For Pt2SiGe (Pmn2_1), the aim is a lattice parameter b of 5.6662 Å, within 0.0080 Å, and the quantity to be varied is the pressure. The calculations were carried out at the MACE-MPA-0 level in MACE. Calculations are, however, available only at 0, 5, 10 and 20 GPa, so the answer must be drawn from these settings alone.

We begin at 0 GPa, which gives 5.7153 Å. 5 GPa is the setting taken next. The reasoning is straightforward: the value is at present too high, and pressure usually shortens the lattice parameters. At 5 GPa the calculation gives 5.6658 Å. The target of 5.6662 Å is thereby met to within the tolerance, and the search stops here.